At which biaxial strain in the (001) plane does the density of Ti3Au (Pm-3n) come to 8.72 g/cm³, within 0.02 g/cm³? The question is addressed by calculations with PBEsol, carried out in VASP 6.6.1. Runs can be carried out at -2, -1, 0, +1 and +2 %, and at no other settings.

A first calculation is made at −1 % and gives 8.98 g/cm³. It is known that stretching a crystal usually lowers its density. With the current value too high, the search therefore continues at 0 %, where the result is 8.85 g/cm³. A linear estimate based on the last two results gives about +1.0 %. At +1 %, the nearest available setting, the value is 8.73 g/cm³. This lies within the tolerance, and the search ends.